Finding the biaxial strain in the (001) plane at which TiSnPb2O6 (I4mm) reaches a wanted mean nearest-neighbour distance

For TiSnPb2O6 (I4mm), we ask which biaxial strain in the (001) plane gives a mean nearest-neighbour distance of 2.091 Å, with a tolerance of 0.001 Å, and answer it with r2SCAN runs in VASP. Runs can be performed at -0.8, 0, +0.8 and +1.6 %, but not at any intermediate setting.

Our first run is at 0 % and gives 2.085 Å. The result so far is too low. Since stretching a crystal usually moves its atoms apart, we move to +1.6 %, which gives 2.096 Å. By a linear estimate the target lies near +0.87 %. The nearest setting we can use is +0.8 %, which gives 2.091 Å. That result meets the target of 2.091 Å within the tolerance, and we stop after three runs.